## Dependence of the mean nearest-neighbour distance of SiC (P6_3mc) on shear strain between [1-100] and [0001]

Target: mean nearest-neighbour distance of SiC (P6_3mc) equal to 1.8937 Å ± 0.0005 Å, varying the shear strain between [1-100] and [0001]. Method: MACE-MPA-0, run in MACE 0.3.16. Runs can be performed at 0, +1.2, +2.4 and +3.6 %, and at no other setting.

Starting at 0 %, the result is 1.9000 Å. With +2.4 %, the next run gives 1.8938 Å. This setting was chosen because the first run, made at the outermost available setting, gave a value above the target, which leaves settings on one side only. With this result the target of 1.8937 Å is reached within the tolerance, and the search stops.